Calculations with PBEsol in VASP 6.6.1 are used to identify the biaxial strain in the (100) plane that brings the volume per atom of Ni3PdSn4 (Pm) to 17.095 Å³, within 0.010 Å³. The set of permitted settings comprises 0, +1, +2 and +3 % and nothing beyond these.

The first run, at 0 %, gives 16.980 Å³. It is known that stretching a crystal usually gives it more volume. As the value at this stage is too low, the search proceeds to +2 %, which gives 17.182 Å³. A straight line fitted to the last two values meets the target at approximately +1.1 %. The run at +1 %, the setting closest to this estimate, returns 17.095 Å³. This agrees with the target within the tolerance, so no further calculation is required.